**Finding the strain along [001] under uniaxial stress that gives TiO2 (I4_1/amd) a chosen band gap**

Our goal: tune the strain along [001] under uniaxial stress until the band gap of TiO2 (I4_1/amd) comes to 3.57 eV, to within 0.01 eV. Each run is an HSE06 calculation done in VASP 6.6.1. The geometry of each crystal comes from an earlier relaxation with LDA. Keep in mind that runs are possible only at -2, -1, 0, +1 and +2 %, and at no other setting.

The first run is at 0 %, and it gives 3.62 eV.
That is too high, and from one run we can't tell which way to go. So we try −1 % as well, which gives 3.56 eV.
That is within the tolerance of the target, so the search ends here.